The question is which strain along [0001] under uniaxial stress brings the uniaxial stress of ZnBeS2 (P3m1) to 3.134 GPa, within 0.300 GPa. Calculations with PBEsol in VASP answer it. The set of possible settings is limited to -2, -1, +1 and +2 %.

First setting: +1 %. Result: 1.684 GPa.

The value so far is too low. It is known that more stretching needs more tensile stress. This points to +2 %. The run there gave 3.334 GPa.

The result lies within the tolerance. No further runs are needed.

Between the runs, the value 3.134 GPa would fall at roughly +1.88 %.